## Screening of crystals of space group Pm for a target mean nearest-neighbour distance

The aim was to identify, among 13 crystals of space group Pm, a crystal whose mean nearest-neighbour distance equals 2.69 Å to within 0.03 Å. Calculations at the PBEsol level were run with VASP for one candidate at a time.

The mean atomic mass was available for every candidate in advance and is tabulated below.

\begin{tabular}{lr}
\hline
candidate & mean atomic mass (u) \\
\hline
Al8SbAs7 & 54 \\
AlB3N4 & 14 \\
CoPdPt2Si4 & 83 \\
Na2Li2ScNbN4 & 25 \\
NiPt2RuSi4 & 83 \\
TaNbCN & 75 \\
CoPdPt2Si2Ge2 & 95 \\
Ni2PdPtSiGe3 & 83 \\
GaIn3N4 & 59 \\
Pd5Pt3Si7Ge & 87 \\
SnPb3Te2Se2 & 144 \\
Pt3IrSi3Ge & 117 \\
GaTlTeSe & 120 \\
\hline
\end{tabular}

Among crystals of space group Pm, a higher mean atomic mass has mostly been found together with a larger mean nearest-neighbour distance in earlier results. The choice of the next candidate is guided by this.

A first calculation for AlB3N4 gave 1.54 Å. The value falls short of the target. Accordingly, SnPb3Te2Se2, whose mean atomic mass is higher at 144 u, was calculated next and yielded 3.01 Å. A linear estimate from the last two results indicated a mean atomic mass of about 116 u. The nearest remaining candidate, Pt3IrSi3Ge (117 u), yielded 2.42 Å. A linear estimate from the last two results placed the target at a mean atomic mass of about 129 u. The nearest candidate left was GaTlTeSe (120 u), which gave 2.70 Å. GaTlTeSe gives 2.70 Å and thereby meets the target. The search was ended after four runs.